Which pressure brings CaMnO3 (cubic perovskite) to the set density

The question is at which pressure the density of CaMnO3 (cubic perovskite) comes to 4.668 g/cm³, within 0.010 g/cm³. It is settled by r2SCAN calculations run in VASP 6.6.1. Calculations are available at 0, 2.5, 5 and 7.5 GPa and at no other settings.

First run at 7.5 GPa gives 4.745 g/cm³. Pressure raises the density. With the current value too high, that points to 5 GPa, which gives 4.694 g/cm³.

Not far enough yet. The next run, further along at 2.5 GPa, gives 4.641 g/cm³. The target of 4.668 g/cm³ is bracketed by 2.5 GPa and 5 GPa, adjacent settings whose results both fall outside the tolerance. The nearer one is 5 GPa (4.694 g/cm³). By straight-line interpolation the target would be reached at about 3.8 GPa.